Search log for TaNb4N5 (Amm2): which share of N replaced by C gives a mean nearest-neighbour distance of 2.2262 Å, with a tolerance of 0.0020 Å? Each point is a PBE calculation in GPAW. Only 0, 40, 60, 80 and 100 % are available as settings for the runs.

At 40 %, the first calculation returns 2.2369 Å. Above target so far. To find out which way to go, the next run is at 60 % and gives 2.2428 Å. A straight line through the last two runs reaches the target near 4 %. The nearest available setting is 0 %, which gives 2.2262 Å. This meets the tolerance. Search finished.